**Tuning the lattice parameter a of NbWMo2S8 (P-6m2) through the pressure**

The aim of this part of the work was to locate the pressure for which the lattice parameter a of NbWMo2S8 (P-6m2) equals 3.2109 Å within a tolerance of 0.0009 Å. The calculations were carried out with r2SCAN+rVV10+SOC in the unnamed plane-wave code. Since runs are possible only at 0, 0.5, 1 and 1.5 GPa, the answer is restricted to these values.

The search started from 0 GPa, which gives a value of 3.2126 Å. It is known that pressure usually shortens the lattice parameters. As the current result was too high, this pointed to 0.5 GPa as the next setting, and the run there gave 3.2081 Å. No available setting reached the target of 3.2109 Å within the tolerance. Although it lies between the results for the adjacent settings 0 GPa and 0.5 GPa, both miss it, with 0 GPa coming closest at 3.2126 Å. A straight line between the two results would reach the target at about 0.19 GPa.